We wish to identify which of 8 crystals of space group Pmn2_1 comes within 0.02 mₑ of an effective electron mass of 0.61 mₑ. Each candidate is calculated separately in GPAW with PBEsol. All structures had been relaxed beforehand, using PBE.

The following table gives the minimum direct gap for every candidate. These values were obtained in earlier calculations.

| candidate | minimum direct gap (eV) |
|---|---|
| InHO2 | 1.682 |
| Li3PO4 | 5.900 |
| CaSO4 | 5.836 |
| HgSO4 | 1.442 |
| CdSO4 | 3.011 |
| Cd2SeS | 0.526 |
| In2SeS | 1.401 |
| PbSO4 | 3.910 |

Within crystals of space group Pmn2_1, earlier results show that the effective electron mass is mostly larger when the minimum direct gap is larger. This observation guides the choice that follows. A first calculation is made for CaSO4. The result is 0.52 mₑ. Since the value is too low, the next candidate should have a larger minimum direct gap. We take Li3PO4 (5.900 eV) and find 0.61 mₑ. This crystal therefore meets the target of 0.61 mₑ, and the search is complete. It took two runs.